Goal: find the pressure at which the band gap of CSO (R3m) reaches 5.95 eV, within 0.02 eV. Calculations with HSE06+D3 in VASP 6.6.1 are used to answer this. Of all possible settings, only 0, 0.5, 1 and 2 GPa can be used in a run.

A first run is made at 0 GPa and gives 6.18 eV.
With the starting run at the edge of the range and its value too high, all remaining candidates lie on one side. Result for 1 GPa: 5.95 eV.
That is within tolerance, so the search stops here.